This example searches among 10 crystals that contain aluminium. The goal is a minimum direct gap of 0.86 eV, within 0.07 eV. Each run calculates one candidate with PBE+D3(BJ) in GPAW. The crystal structures were relaxed beforehand with LDA. We start from the mean atomic mass, which is known for all candidates:

```
candidate	structure	mean atomic mass (u)
Al2AsP	P3m1	39.96
AlGa5AsP5	Cm	50.45
Al3Ga5As5P3	P3m1	56.07
AlGaIn6N8	P3m1	56.11
GaAlP2	P3m1	39.66
AlIn2As2P	Cm	72.91
AlN	wurtzite	20.49
Al2SbAs	P3m1	62.66
AlInAsP	R3m	61.92
Al2InAs3	I-4m2	65.59
```

Earlier results for crystals that contain aluminium show that those with a higher mean atomic mass mostly have a smaller minimum direct gap. We use this to choose the next candidate.

First we calculate AlN. This gives 4.36 eV.

The result lies above the target. So we turn to Al2InAs3, which has a higher mean atomic mass of 65.59 u. Its value is 1.21 eV.

The last two results define a straight line. On it, the target falls at a mean atomic mass of about 70.60 u. AlIn2As2P comes closest, with 72.91 u, and gives 0.84 eV.

This is the crystal sought. We found it after three runs.